The lattice parameter a of La2MnAlO6 (P4/mmm) is to be brought to 3.82 Å (tolerance 0.01 Å) by varying the pressure. Each run uses PET-OMat-S in UPET. Settings that can be run are limited to 0, 2.5, 5 and 10 GPa.

Run 1, at 0 GPa, gives 3.86 Å. The value is too high. Pressure usually shortens the lattice parameters, so the search moves to 5 GPa, which gives 3.84 Å. Straight-line estimate: 10.0 GPa. Next run at the nearest available setting, 10 GPa. Result 3.82 Å. The target was 3.82 Å, and this result is within tolerance. Done.

Runs, in chronological order:

```
pressure (GPa)  a (Å)
0                3.86
5                3.84
10               3.82
```